We asked at which pressure the melting point of NiAs (NiAs type) reaches 1362.96 K, to within 10.00 K, and answered this with PBEsol calculations in VASP 6.6.1. Melting was simulated with a machine-learned potential, and the result corrected to PBEsol. The setting can take only the values 0, 5, 10 and 15 GPa, and no other values were available for the calculations.

At 0 GPa, the first calculation yields 1155.78 K. Because the first run was made at an extreme setting and its value came out too low, the search can move in one direction only. With 10 GPa, the result is 1288.39 K. The linear estimate based on the last two runs is about 15.6 GPa. At 15 GPa, the nearest setting available, the result is 1357.54 K. With this, the target of 1362.96 K is met within the tolerance, and the search is finished after three runs.